# Locating the share of Ca replaced by Sr that sets the volume per atom of Ca2ZnN2 (I4/mmm)

The aim was to find the share of Ca replaced by Sr that brings the volume per atom of Ca2ZnN2 (I4/mmm) to 16.69 Å³, within 0.10 Å³. The calculations used PET-OMAD-S in UPET. Runs can be performed at 0, 25, 50, 75 and 100 %, and at no other setting.

The initial run at 75 % resulted in 17.86 Å³.

The result exceeded the target. A second run at 100 % was needed to see which way to move, and it gave 18.52 Å³.

A linear estimate from the last two runs places the target near 31 %. We used the nearest available setting, 25 %, and obtained 16.42 Å³.

Since the results at 25 % and 75 % bracket the target, we next ran at 50 %, which lies between them, and obtained 17.14 Å³.

The search ends without a suitable setting. The neighbouring settings 25 % and 50 % bracket the target of 16.69 Å³. Both results lie outside the tolerance. The nearer result is 16.42 Å³, obtained at 25 %. Linear interpolation places the target at about 34 %.

A complete record of the runs, in the order in which they were made, is given in the table below.

```
share replaced (%)  volume per atom (Å³)
75                                 17.86
100                                18.52
25                                 16.42
50                                 17.14
```